**Pressure needed to reach a target density in LiF (rock salt)**

We look for the pressure at which the density of LiF (rock salt) equals 2.811 g/cm³, allowing a tolerance of 0.020 g/cm³. The answer comes from calculations with PBEsol in Quantum ESPRESSO. Keep in mind that runs exist only for 0, 3, 6 and 12 GPa, so the answer must be one of these settings.

The search starts at 0 GPa, and the value there is 2.695 g/cm³. Because pressure raises the density, a result that is too low tells us which side to search on. The next run uses 3 GPa and gives 2.799 g/cm³. This is close enough to 2.811 g/cm³ to stop, after two runs in total.